**Crystals of the CdI2 type: selection by band gap**

Which of 8 crystals of the CdI2 type has a band gap of 1.608 eV within 0.200 eV? Candidates calculated in turn with r2SCAN+D4 using VASP 6.6.1.

Earlier calculations give the following volume per atom for the candidates.

```
candidate  volume per atom (Å³)
MgCl2                    22.171
SiS2                     18.262
SiSe2                    21.704
SiTe2                    28.085
MgI2                     34.792
MgBr2                    26.790
BeCl2                    17.515
MgF2                     11.594
```

Earlier results for crystals of the CdI2 type show that a larger volume per atom mostly goes with a smaller band gap. This guides the choice of candidates here.

First candidate: SiSe2. Band gap: 0.738 eV. Below target, so smaller volume per atom next: SiS2, volume per atom 18.262 Å³, gives 1.739 eV. Accepted as the crystal looked for. Total: two runs.